Target density for YCo5 (P6/mmm): search over biaxial strain in the (10-10) plane

For YCo5 (P6/mmm), we look for the biaxial strain in the (10-10) plane at which the density equals 7.779 g/cm³ to within 0.007 g/cm³. Each run uses PBE in VASP. Only the settings -1.5, -1, -0.5 and 0 % can be computed, and the search is restricted to them.

Starting from 0 %, the calculation returns 7.726 g/cm³. The current result is too low, and stretching a crystal usually lowers its density. The search accordingly continues with -0.5 % and obtains 7.760 g/cm³.

A straight line through the last two runs reaches the target at about -0.78 %. The nearest available setting is -1 %, which gives 7.795 g/cm³. Between the neighbouring settings -1 % and -0.5 %, the result passes 7.779 g/cm³, but neither setting lands within the tolerance. The best available is -1 %, which gives 7.795 g/cm³. Interpolating linearly between the two results gives an estimate of about -0.77 %.